Suppose we need an electron affinity of 4.226 eV, within 0.030 eV, and have 10 films that contain indium to choose from. Using PBE in VASP 6.6.1, we calculate the electron affinity of one candidate after another. Before these calculations, the structures had been relaxed with a different method, r2SCAN. Each candidate's band gap is known from earlier calculations and is shown below.

```json
[
  {"candidate": "InN(110)", "crystal structure": "zinc blende", "film": "3.5 Å", "band gap (eV)": 1.2},
  {"candidate": "Cs2NaInCl6(110)", "crystal structure": "Fm-3m", "film": "14.8 Å", "band gap (eV)": 2.9},
  {"candidate": "ScAlIn2N4(010)", "crystal structure": "Cm", "film": "8.5 Å", "band gap (eV)": 1.2},
  {"candidate": "InAs(110)", "crystal structure": "zinc blende", "film": "10.7 Å", "band gap (eV)": 0.6},
  {"candidate": "AlIn2As3(100)", "crystal structure": "I-4m2", "film": "4.2 Å", "band gap (eV)": 1.6},
  {"candidate": "Ga3In3Sb2As4(010)", "crystal structure": "Cm", "film": "19.2 Å", "band gap (eV)": 0.3},
  {"candidate": "AlGaIn3Sb5(11-20)", "crystal structure": "R3m", "film": "6.8 Å", "band gap (eV)": 0.2},
  {"candidate": "InP(11-20)", "crystal structure": "wurtzite", "film": "8.3 Å", "band gap (eV)": 1.5},
  {"candidate": "InI(001)", "crystal structure": "Cmcm", "film": "4.7 Å", "band gap (eV)": 2.1},
  {"candidate": "In3SbAsP(100)", "crystal structure": "Imm2", "film": "4.4 Å", "band gap (eV)": 1.0}
]
```

In earlier results for films that contain indium, the electron affinity mostly falls as the band gap rises, so a larger band gap points to a smaller electron affinity. This guides our choice.

Candidate one is AlIn2As3(100), and its electron affinity is 3.562 eV. This lies below the target. A crystal with a smaller band gap comes next, namely AlGaIn3Sb5(11-20) (0.2 eV), and the result is 4.453 eV. Draw a straight line through the last two results: it reaches the target at a band gap of about 0.6 eV. Among those left, InAs(110) with 0.6 eV is nearest. Its result is 4.195 eV. From the last two results, a linear estimate gives a band gap of about 0.6 eV. We take Ga3In3Sb2As4(010), the nearest remaining crystal at 0.3 eV, and get 4.234 eV. This crystal meets the target within the tolerance, and the search ends after four runs.